Finding the pressure that gives ScTaO4 (P-4m2) a set effective hole mass

The question is which pressure brings the effective hole mass of ScTaO4 (P-4m2) to 1.096 mₑ, within 0.004 mₑ. Each run uses LDA in GPAW 26.7.0. Available settings for runs: 0, 2.5, 5, 7.5 and 10 GPa, and none in between.

Run one: 0 GPa, with 1.178 mₑ. The first run used the extreme setting and gave a value that is too high, so only settings on one side remain. The next is 5 GPa, which gives 1.131 mₑ. The last step went the right way but not far enough. At 7.5 GPa, further on, the result is 1.108 mₑ. Right direction, too short a step. The next run, at 10 GPa, gives 1.097 mₑ. That is close enough to 1.096 mₑ, within tolerance, so no further run is made.

The runs above, in sequence:

| pressure (GPa) | hole mass (mₑ) |
|---|---|
| 0 | 1.178 |
| 5 | 1.131 |
| 7.5 | 1.108 |
| 10 | 1.097 |